Which of 11 crystals of three elements has a band gap of 0.406 eV, within 0.100 eV, is determined by calculating the band gap for one candidate at a time with PBE in CP2K. Structural relaxation had been carried out separately, with LDA, prior to these calculations. The mean atomic mass is already known for each candidate and is listed below.

```
candidate         mean atomic mass (u)
ZrNb4N5 (I4/mmm)                 53.29
ZrTa3Si4 (Pmm2)                  93.30
HfSnO4 (P2_1/m)                  60.20
InAu2As (Pmn2_1)                145.92
NbMoAs2 (Imm2)                   84.67
HfTiC2 (R-3m)                    62.59
LaYO3 (P3m1)                     55.16
Sr3W2O9 (R-3c)                   55.32
MnPdSi (P-62m)                   63.15
HfTi3O8 (C222)                   37.51
Sc2SeS2 (I-4m2)                  46.60
```

A trend is known from earlier results for crystals of three elements: a higher mean atomic mass mostly goes with a smaller band gap. It is applied here to guide the choice. The search starts with ZrNb4N5, which gives 0.000 eV. As the last value lies below the target, Sc2SeS2, with a lower mean atomic mass of 46.60 u, follows. It yields 0.283 eV. A lower mean atomic mass is sought because the last value is too low. The candidate HfTi3O8 (37.51 u) is taken and gives 2.316 eV. From the results so far and the rule guiding the search, a mean atomic mass between 37.51 u and 46.60 u is indicated for the wanted crystal. No untried candidate falls in this range, and the search is ended after three runs. The closest result was obtained for Sc2SeS2, with 0.283 eV.